# Density of Li2AlGaO4 (Pc) as a function of biaxial strain in the (001) plane

Calculations with PBEsol in VASP 6.6.1 are used to find the biaxial strain in the (001) plane at which Li2AlGaO4 (Pc) has a density of 3.420 g/cm³, within 0.007 g/cm³. No settings other than 0, +1, +2 and +3 % can be used for runs.

A value of 3.377 g/cm³ results from the initial run at +2 %. The value obtained so far is too low. Since stretching a crystal usually lowers its density, +1 % was run next, and 3.421 g/cm³ was obtained. The target of 3.420 g/cm³ is thereby met within the tolerance. No further runs are needed.